The study searches 16 films with (010) faces for one with an electron affinity of 3.257 eV, within 0.100 eV. We compute the electron affinity for one candidate after another, using revTPSS in VASP 6.6.1. A relaxation with PBEsol precedes these calculations and fixes the structures. Earlier calculations give the band gap of each candidate, as the table lists.

```
candidate        crystal structure                     film  band gap (eV)
SnSiO4(010)                   Cmmm                   16.1 Å            1.6
Ge5Te2Se2S(010)                 Cm                    8.0 Å            0.5
GaIn2As2P(010)                  Cm                    6.2 Å            0.4
Si2GeN4(010)                P2_1/m                    6.0 Å            1.8
AlIn2N3(010)                  Imm2                   15.2 Å            0.6
Ga2InAsP2(010)                Imm2                    8.0 Å            0.8
Sc2GaN3(010)                  Immm                    8.9 Å            0.9
TaAlO4(010)                   C2/c                   15.0 Å            3.2
GaHO2(010)                    Pnma                    4.5 Å            3.0
Al3SbAs2(010)                 Imm2                   18.6 Å            0.5
Mg2SnO4(010)                  Pbam                   14.7 Å            3.2
CsPbBr3(010)                  Pnma                    9.1 Å            3.4
Al2GaN3(010)                     –  14 Å, Al at the surface            2.4
YTaO4(010)                  P2_1/c                    4.9 Å            4.5
ZrHfSe2O2(010)                   –   7 Å, Se at the surface            0.2
KCSN(010)                     Pbcm                    6.6 Å            4.6
```

Earlier work on films with (010) faces shows the electron affinity mostly falling as the band gap rises, so candidates with a larger band gap are expected to have a smaller electron affinity.

1. We begin with GaIn2As2P(010), which gives 4.641 eV.
2. The result exceeds the target. We therefore pick Al2GaN3(010), whose band gap is larger at 2.4 eV, and obtain 3.220 eV.

With this result the search finds its crystal and stops after two runs.